# The mean nearest-neighbour distance of crystals of four elements and the search for a target value

The question was which of 14 crystals of four elements would reach a mean nearest-neighbour distance of 1.876 Å, to within 0.030 Å. To answer it, the mean nearest-neighbour distance was calculated for one candidate after another with LDA, using SIESTA 5.4.2. The mean atomic mass of each candidate was already known and is listed in the following table.

\begin{tabular}{lrr}
\hline
candidate & structure & mean atomic mass (u) \\
\hline
TaNbW2S8 & Pmm2 & 74.83 \\
Al6Cu4IrRu & P2/m & 59.11 \\
CaCuSO & Pmmm & 37.92 \\
MgSnTeS & Pmn2\_1 & 75.67 \\
Si3Ge2SnN8 & Pm & 32.88 \\
Zn2Cd4TeS5 & C2 & 72.36 \\
ReWSn2S8 & P3m1 & 72.00 \\
Mg3TeSeS & Imm2 & 51.92 \\
Ga2InAs2P & Imm2 & 72.51 \\
TiTlSeO & Pmm2 & 86.80 \\
GaBSbAs & R3m & 69.30 \\
Zr3Al3PdRh2 & P-62m & 74.10 \\
Cs2RbTaO8 & I-42m & 55.02 \\
Li2GaBiO4 & P-3m1 & 44.57 \\
\hline
\end{tabular}

Earlier results for crystals of four elements showed that those with a higher mean atomic mass mostly had a larger mean nearest-neighbour distance, and this was used to guide the choice of candidates. I started with TaNbW2S8, which gave 2.417 Å. To bring the value down, a candidate with a lower mean atomic mass was needed. The choice was Li2GaBiO4, at 44.57 u, and its result was 1.881 Å. This matched the target of 1.876 Å, and the search was stopped.